# Biaxial strain in the (0001) plane required for a target volume per atom in SiO2 (P6_3/mmc)

The target is a volume per atom of 15.956 Å³ for SiO2 (P6_3/mmc), within 0.050 Å³, and the setting to be found is the biaxial strain in the (0001) plane. All runs use non-SCC DFTB in DFTB+ 25.1. Only the settings -2.4, -1.2, 0, +1.2 and +2.4 % can be used for the calculations.

The search begins at 0 %. The result is 16.215 Å³.

The value so far is too high. Since stretching a crystal usually gives it more volume, the next run moves to −2.4 %, which gives 15.751 Å³.

From the last two runs, a linear estimate places the target near −1.3 %. The run at −1.2 %, the nearest available setting, gives 15.981 Å³.

That result is close enough to 15.956 Å³, and the search stops.